Our aim is an in-plane stress of 2.551 GPa for WSi2 (I4/mmm), within 0.500 GPa. The setting to vary is the biaxial strain in the (001) plane, and each run is a PBE calculation in GPAW. Runs can be done at -1, -0.5, +0.5 and +1 %, but not at any setting in between or beyond.

At -1 %, the first result is -5.266 GPa. Physics helps here: more stretching needs more tensile stress. As the current value is too low, we move to +0.5 %. The result is 2.434 GPa. That falls close enough to 2.551 GPa, and the search is done.